For TiB2 (P6/mmm), the lattice parameter c is to be brought to 3.2348 Å, within 0.0007 Å, by varying the share of Ti replaced by Nb. Calculations with r2SCAN in the unnamed plane-wave code supply the values. Calculations are available only at 0, 4.17, 6.25 and 12.5 %.

The search begins at 4.17 %, which gives 3.2249 Å. Since the value is too low and one run cannot indicate the direction, 6.25 % is tried next and gives 3.2275 Å.

A straight line through the last two runs reaches the target at about 12.1 %. The nearest available setting is 12.5 %, which gives 3.2351 Å. With the target at 3.2348 Å, the result falls within the tolerance. The search therefore stops.